This search looked for a crystal among 8 crystals of three elements whose transverse speed of sound was 3.745 km/s to within 0.080 km/s. Each candidate was calculated separately with revPBE+D3 in SIESTA 5.4.2.

Earlier calculations had already given volume per atom for every candidate. These values are listed below.

<table>
<tr><th>candidate</th><th>volume per atom (Å³)</th></tr>
<tr><td>GaIn2Sb3 (I-4m2)</td><td>33.856</td></tr>
<tr><td>Sr2CaO3 (P-3m1)</td><td>16.173</td></tr>
<tr><td>Zn2CdTe3 (C222_1)</td><td>30.983</td></tr>
<tr><td>Na9SbP2 (Immm)</td><td>22.870</td></tr>
<tr><td>GaIn2As3 (I-4m2)</td><td>27.465</td></tr>
<tr><td>MgSiAs2 (I-42d)</td><td>23.526</td></tr>
<tr><td>Cd3SeS2 (Imm2)</td><td>26.314</td></tr>
<tr><td>MgSiN2 (I-42d)</td><td>10.722</td></tr>
</table>

Among crystals of three elements, a larger volume per atom had mostly gone with a lower transverse speed of sound in earlier results, and the choice was guided by this.

For the first candidate, Cd3SeS2, the calculated transverse speed of sound was 1.546 km/s. To bring the value up toward the target, Sr2CaO3 was taken next for its smaller volume per atom of 16.173 Å³. The result was 3.732 km/s. This crystal was accepted as the one sought, which ended the search.